The density of ZrRuSi (P-62m) as a function of the pressure

We determine, through calculations with MACE-MPA-0 in MACE, the pressure at which the density of ZrRuSi (P-62m) equals 7.655 g/cm³ within 0.020 g/cm³. Runs were possible at 0, 3, 6 and 12 GPa and at no other settings, which limits the question to these points.

A first calculation at 0 GPa gives 7.550 g/cm³. The value so far was too low. Because pressure raises the density, the next run used 3 GPa, which gave 7.659 g/cm³. The value is therefore acceptable, and the search concludes after two runs in total. Between the calculated points, a value of exactly 7.655 g/cm³ would correspond to about 2.89 GPa.